Screening crystals of space group Cm for a target minimum direct gap

Among 11 crystals of space group Cm, one with a minimum direct gap of 1.9 eV, within 0.1 eV, is sought. Calculations use G0W0@PBE in VASP 6.6.1, one candidate per run. Structural relaxation was done separately, with rev-vdW-DF2, before these runs. Known mean atomic mass for all candidates is listed below.

```
candidate	mean atomic mass (u)
MgGeSn2O4	49.79
Sn3PbO4	78.42
Sn4Se5S3	80.49
CdGeSn2O4	60.81
B3AsN2	22.56
Ga4TeSe2S	74.56
GeSnO2	55.83
MgSn3O4	55.55
AlB2N3	15.10
BaSn3O4	69.68
B3PN2	15.24
```

Among crystals of space group Cm, a higher mean atomic mass has mostly gone with a smaller minimum direct gap in earlier results. The search uses this to choose candidates.

Starting with BaSn3O4, the calculated minimum direct gap is 1.2 eV. To raise the value, MgSn3O4 (mean atomic mass 55.55 u, so lower) is tried: 1.9 eV. The result lies within the tolerance, so the search stops at this crystal.